## Finding the thickness of a film with (11-20) faces that gives ZrWC2 (P-6m2) a target mean nearest-neighbour distance

For ZrWC2 (P-6m2) we ask which thickness of a film with (11-20) faces gives a mean nearest-neighbour distance of 2.078 Å within 0.002 Å. The answer comes from a series of PBEsol calculations carried out in VASP 6.6.1. We can only run the calculation at the following settings: 4.6, 6.1, 7.6 and 9.1 Å.

The starting run at 7.6 Å comes out at 2.111 Å. That is too high, and from a single run we cannot tell which way to go. A second run at 4.6 Å gives 2.077 Å. With 2.077 Å at 4.6 Å, we are within range of 2.078 Å, and the search ends after two runs.